## Screening crystals of three elements for a set maximum zone-centre phonon frequency without LO shift

Among 9 crystals of three elements, we search for one with a maximum zone-centre phonon frequency without LO shift of 865.7 cm⁻¹, within 30.0 cm⁻¹, calculating each candidate in turn with PET-OMat-S in UPET.

Each candidate's volume per atom comes from earlier calculations and appears in the table below.

| candidate | structure | volume per atom (Å³) |
|---|---|---|
| CoAgAs4 | P2_1/c | 18.0 |
| LiIn2H6 | P321 | 12.0 |
| LiCu2Sb2 | I4/mmm | 21.2 |
| In4Cu5Sn | Cm | 18.5 |
| ScNbFe4 | P-6m2 | 13.6 |
| Cu6TeS5 | P3m1 | 18.7 |
| MgMnTe2 | P-3m1 | 25.8 |
| MnCoPt2 | P3m1 | 14.2 |
| CsPbBr3 | cubic perovskite | 43.3 |

Among crystals of three elements, a larger volume per atom mostly goes with a lower maximum zone-centre phonon frequency without LO shift, according to earlier results. The search uses this to pick its next candidate.

The first candidate is MnCoPt2, and its maximum zone-centre phonon frequency without LO shift comes out at 254.5 cm⁻¹.

Too low. We turn to LiIn2H6, whose volume per atom is smaller at 12.0 Å³, and obtain 1101.3 cm⁻¹.

The last two results, joined by a straight line, suggest a volume per atom of about 12.6 Å³. Among those left, ScNbFe4 (13.6 Å³) fits best. Its result is 334.0 cm⁻¹.

For a crystal that meets the target of 865.7 cm⁻¹, the results and the search rule call for a volume per atom from 12.0 Å³ to 13.6 Å³. That is where the search stops, because no untried candidate falls in the range. The closest value so far, 1101.3 cm⁻¹, belongs to LiIn2H6.